# Which biaxial strain in the (110) plane gives GaAlN2 (P-4m2) the maximum zone-centre phonon frequency without LO shift we want

At what biaxial strain in the (110) plane does GaAlN2 (P-4m2) reach a maximum zone-centre phonon frequency without LO shift of 673.30 cm⁻¹, to within 0.40 cm⁻¹? I run PBE calculations in VASP to answer that. I can run the calculations at -1.5, -1, -0.5 and 0 % and at no other settings.

At 0 %, the first run comes out at 670.88 cm⁻¹.

A value below the target came from the very first run, which used an extreme setting. Only the settings on the opposite side are left, and −0.5 % is tried next, giving 673.56 cm⁻¹.

That is within the tolerance, and the search stops here.